### Search among crystals that contain phosphorus for a prescribed minimum direct gap

Calculations with M06 in VASP 6.6.1 were performed for one candidate at a time, to identify which of 10 crystals that contain phosphorus has a minimum direct gap of 2.801 eV within 0.100 eV. Atomic positions and cell parameters were taken from earlier relaxations with r2SCAN.

The candidates and their known values of mean atomic mass are given in the table below.

```
candidate,structure,mean atomic mass (u)
CuPN2,I-42d,30.63
Al3Ga2P5,I-4m2,37.53
Cs2Mg2SbP,P4mm,77.86
Rb2Mg2SbP,P4mm,62.05
K2Mg2SbP,P4mm,46.59
Al2GaAs2P,I-4m2,50.75
NaPN2,I-42d,20.49
Na2Mg2SbP,P4mm,41.22
AgPN2,I-42d,41.71
Al2BP3,P3m1,26.28
```

Earlier results for crystals that contain phosphorus show that those with a higher mean atomic mass mostly have a smaller minimum direct gap. This trend guided the choice of candidates.

The first candidate is Rb2Mg2SbP, with a minimum direct gap of 2.388 eV.

The value lies below the target. Al2GaAs2P, whose mean atomic mass is lower at 50.75 u, was calculated next and gives 2.832 eV.

The result matches the target of 2.801 eV within the tolerance, so this is the crystal sought.